## Biaxial strain in the (0001) plane required for a specified volume per atom in ScGa2InO6 (R3)

Target: a volume per atom of 10.837 Å³ for ScGa2InO6 (R3), tolerance 0.020 Å³. Variable: biaxial strain in the (0001) plane. Calculations: PBEsol in VASP 6.6.1. The accessible settings are limited to -1.5, -0.75, 0, +0.75 and +1.5 %.

The first run, at +1.5 %, gives 11.025 Å³.

Value so far: too high. Known behaviour: stretching a crystal usually gives it more volume. Next setting: 0 %, result 10.846 Å³. This satisfies the tolerance, so no further runs are needed. Total: two runs.